### Which of the crystals of space group I-4m2 has the wanted elastic constant C13

I searched 12 crystals of space group I-4m2 for an elastic constant C13 of 58 GPa, allowing 1 GPa either way, calculating one candidate at a time with PBEsol in GPAW 26.7.0. Earlier calculations give the volume per atom for all candidates. I list them below.

```
candidate   volume per atom (Å³)
Cd2HgSe2S                   27.2
Zn3TeSe2                    24.1
ScGeSe2I                    29.4
Al2InAs3                    24.5
Al3SbAs2                    24.9
Al2InAs2N                   19.0
MgZn2Se3                    23.6
KLiMgTe2                    30.0
Al2GaAs3                    23.0
B3SbAs2                     14.9
TiSnO4                      12.7
GaIn2SbAs2                  28.2
```

I chose candidates using a trend from earlier results for crystals of space group I-4m2. Within this group, a larger volume per atom is mostly accompanied by a lower elastic constant C13.

1. The first candidate was Cd2HgSe2S. Its elastic constant C13 came out as 49 GPa.
2. The value lies below the target, so I went on to Al3SbAs2, whose volume per atom is smaller (24.9 Å³). It gave 49 GPa.
3. That is too low, so I moved to a crystal with a smaller volume per atom: Al2GaAs3, at 23.0 Å³. It gave 54 GPa.
4. Since the result was too low, the next candidate needed a smaller volume per atom. I chose Al2InAs2N, with 19.0 Å³, and got 66 GPa.

The search ended with no crystal found. From the rule I followed and the values collected so far, I expected the volume per atom of the wanted crystal to fall between 19.0 Å³ and 23.0 Å³. No candidate left untried has a volume per atom in that interval. Of the crystals I did compute, Al2GaAs3 came closest, with 54 GPa.